The aim is to find, among 9 crystals of space group P6_3/mmc, one with a band gap of 4.50 eV, within 0.20 eV. Candidates are calculated one after another with PBE0 in Quantum ESPRESSO 7.5. Before these calculations, the structures had been relaxed with PBEsol. The mean atomic mass of every candidate is known beforehand:

| candidate | mean atomic mass (u) |
|---|---|
| CsBr | 106.4 |
| RbBr | 82.7 |
| LiO | 11.5 |
| Li3P | 12.9 |
| Si | 28.1 |
| CsCdBr3 | 97.0 |
| YAgO2 | 57.2 |
| NaYO2 | 36.0 |
| YAuO2 | 79.5 |

Among crystals of space group P6_3/mmc, a higher mean atomic mass mostly goes with a larger band gap, according to earlier results. The search uses this as a guide.

For a start, Si is taken. Its band gap is 1.82 eV.

The value lies below the target, so the next candidate needs a higher mean atomic mass. CsCdBr3, with 97.0 u, gives 4.67 eV.

That matches the target of 4.50 eV, so this is the crystal sought. The search stops here.